This search concerns 12 crystals that contain aluminium, of which one with a band gap within 0.20 eV of 1.67 eV is to be found. Each candidate is evaluated separately in GPAW with HSE06@PBE. These calculations start from structures relaxed with a different method, PBEsol. For guidance, the mean atomic mass of every candidate, known in advance, is tabulated below.

| candidate | mean atomic mass (u) |
|---|---|
| MgAlGa3CdO8 (R3m) | 35.8 |
| Al3GaS6 (R-3) | 34.3 |
| Al3GaF12 (Im-3m) | 23.7 |
| Al4SbAs3 (P-43m) | 56.8 |
| Al2Ga3InAs4P2 (Pm) | 61.6 |
| Al3SbAsP (Imm2) | 51.4 |
| Al2GaAsP2 (I-4m2) | 43.4 |
| Al2GaBN4 (Pm) | 23.8 |
| AlIn4BN6 (P3m1) | 48.4 |
| Na3AlGeSe (Ima2) | 41.3 |
| Al2Ga5BiO12 (R3) | 40.2 |
| Al6Sb5As (Pm) | 70.5 |

For crystals that contain aluminium, earlier results indicate that the band gap is mostly smaller where the mean atomic mass is higher. The candidates are chosen on this basis.

Starting with MgAlGa3CdO8, a value of 4.15 eV was obtained.

Since the value was above the target, Al3SbAsP was tried next, with a higher mean atomic mass of 51.4 u. The result was 1.71 eV.

This crystal reproduces 1.67 eV within the tolerance and is therefore the one that was looked for.